# Finding the biaxial strain in the (010) plane that gives Bi4PIO4 (C2/m) a wanted minimum direct gap

Question: at what biaxial strain in the (010) plane is the minimum direct gap of Bi4PIO4 (C2/m) equal to 0.29 eV, within 0.01 eV? Method: PBE+D3 calculations with CP2K. All structures had first been relaxed with a separate method, PBEsol. Only the settings -1, 0, +1 and +2 % are available for runs.

A first run at 0 % gives 0.22 eV.

We are too low, and a single run says nothing about the direction. So we also run at +1 %, which gives 0.29 eV. This meets the target within the tolerance, and the search ends.